# Which share of Zr replaced by Hf gives Zr3SiO8 (P-43m) the wanted mean nearest-neighbour distance

Using VASP with PBEsol, runs for Zr3SiO8 (P-43m) at different values of share of Zr replaced by Hf are made until the mean nearest-neighbour distance comes within 0.0005 Å of 1.9004 Å. Available settings for the runs: 0, 16.7, 50, 83.3 and 100 %, and no others.

Run 1, at 0 %, comes out at 1.9040 Å. With the starting run at the edge of the range and its value too high, all remaining candidates lie on one side. Result for 16.7 %: 1.9003 Å. Done after two runs: 16.7 % gives 1.9003 Å, close enough to 1.9004 Å. Exactly 1.9004 Å would correspond to about 16.2 %, interpolated between runs.